Among 12 crystals of two elements, we look for a density of 13.24 g/cm³, within 0.40 g/cm³, by computing one candidate at a time with vdW-DF-C09 in SIESTA. The following table gives the known mean atomic mass of each candidate.

<table>
<tr><th>candidate</th><th>structure</th><th>mean atomic mass (u)</th></tr>
<tr><td>NiAs</td><td>NiAs type</td><td>66.8</td></tr>
<tr><td>MgSe</td><td>NiAs type</td><td>51.6</td></tr>
<tr><td>GaSe</td><td>zinc blende</td><td>74.3</td></tr>
<tr><td>Mg3As2</td><td>P-3m1</td><td>44.6</td></tr>
<tr><td>TiO2</td><td>I4_1/amd</td><td>26.6</td></tr>
<tr><td>PdPt</td><td>P4/mmm</td><td>150.8</td></tr>
<tr><td>K2Se</td><td>antifluorite</td><td>52.4</td></tr>
<tr><td>CuO</td><td>rock salt</td><td>39.8</td></tr>
<tr><td>SiGe</td><td>NiAs type</td><td>50.4</td></tr>
<tr><td>Sn3C</td><td>P3m1</td><td>92.0</td></tr>
<tr><td>InN</td><td>rock salt</td><td>64.4</td></tr>
<tr><td>Ni3Pt</td><td>Cu3Au type</td><td>92.8</td></tr>
</table>

The choice follows a trend from earlier results: among crystals of two elements, a higher mean atomic mass mostly comes with a higher density.

TiO2 comes first, with a calculated density of 3.89 g/cm³.

This is too low, so we turn to a crystal with a higher mean atomic mass: Ni3Pt, with a mean atomic mass of 92.8 u, gives 13.14 g/cm³.

This makes it the crystal sought, and the search stops here.